This search covers 10 films with (010) faces. The target is an ionisation energy of 6.628 eV, with a tolerance of 0.080 eV, and I calculate the candidates singly with HSE06@PBE in GPAW. The starting point was a set of structures relaxed earlier with LDA. Before choosing, I collected the band gap of each candidate from earlier calculations, as shown in the following table.

```
candidate         crystal structure             film  band gap (eV)
Si2Ge3Sn(010)                  Imm2  6.0 Å, H-capped            1.7
LiSbSe2(010)                     Cm            5.6 Å            0.5
HfO2(010)                    P2_1/c           10.3 Å            3.2
Zn3SeS2(010)                     Cc           17.2 Å            3.4
GaAl3As4(010)                    Cm            6.0 Å            1.6
AlGa2In2As5(010)                 Cm            8.2 Å            1.7
Zn2CdHg2Te5(010)                 Cm            4.4 Å            2.6
ZrPbS3(010)                    Pnma            3.7 Å            3.3
Si2N2O(010)                  Cmc2_1            8.2 Å            4.5
Ga3AlN4(010)                     Cm            4.7 Å            2.8
```

Earlier results for films with (010) faces indicate that the ionisation energy tends to be higher when the band gap is larger, so I chose candidates with this in mind. Starting with AlGa2In2As5(010), I get 5.388 eV for the ionisation energy. Since the result is too low, I moved to HfO2(010), whose band gap is larger at 3.2 eV. The result is 4.740 eV. Against the rule of thumb, HfO2(010) took the result further from the target. The band gap is clearly not the only factor, and the search goes on. Since the result is too low, I moved to Si2N2O(010), whose band gap is larger at 4.5 eV. The result is 7.442 eV. Above target, so the next candidate is Zn3SeS2(010), with a smaller band gap of 3.4 eV. It gives 6.604 eV. This is the crystal I was looking for, so the search ends after four runs.